# Finding a crystal with a target maximum zone-centre phonon frequency without LO shift among crystals of space group Amm2

Suppose we need a maximum zone-centre phonon frequency without LO shift of 427.38 cm⁻¹, within 30.00 cm⁻¹, and have 15 crystals of space group Amm2 to choose from. Using PET-OMat-S in UPET 0.3.1, we calculate the maximum zone-centre phonon frequency without LO shift of one candidate after another. Each candidate's bulk modulus is known from earlier calculations and is shown below.

```
candidate    bulk modulus (GPa)
NbVTe5                       38
CoPd5Si2Ge                  159
Al4PN3                      140
TaW2CN2                     355
B4PN3                       266
Mg4SiGe3                     48
Zr2Ru3MoSi3                 200
MgZnCd2O4                   105
Fe3Co5B4                    242
RuWO5                       186
TiAl4Mo                     118
Mn2Fe5Pt                    177
Fe3CoAuPd                   128
Zn2CdCuO4                   100
Nb3CN2                      272
```

For crystals of space group Amm2, earlier results suggest that the maximum zone-centre phonon frequency without LO shift is mostly higher when the bulk modulus is higher. We let this guide the search.

Starting with Mn2Fe5Pt, we get a maximum zone-centre phonon frequency without LO shift of 300.41 cm⁻¹.

Since the value is too low, the next candidate has a higher bulk modulus: Fe3Co5B4 with 242 GPa, giving 539.21 cm⁻¹.

A straight line through the last two results puts the target at a bulk modulus of about 212 GPa. Of the crystals left, Zr2Ru3MoSi3 (200 GPa) comes nearest, and it gives 413.33 cm⁻¹.

This crystal meets the target within the tolerance, and the search ends after three runs.